At which pressure does the mean nearest-neighbour distance of Mg4ZnSnO6 (P2/m) reach 2.1348 Å, within 0.0010 Å? SevenNet-l3i5 calculations in SevenNet answer this. The set of possible settings consists of 0, 2, 4 and 6 GPa and nothing in between.

We start at 0 GPa and obtain 2.1445 Å.

The current result is too high. We use the fact that pressure usually brings the atoms closer together and choose 4 GPa as the next setting. This run gives 2.1242 Å.

The last two runs, joined by a straight line, reach the target near 1.9 GPa. The run at 2 GPa, the nearest setting, returns 2.1342 Å.

The result meets the target 2.1348 Å within the tolerance, and we stop here after three runs.

All runs from the steps above appear below, in the order of calculation.

| pressure (GPa) | mean nearest-neighbour distance (Å) |
|---|---|
| 0 | 2.1445 |
| 4 | 2.1242 |
| 2 | 2.1342 |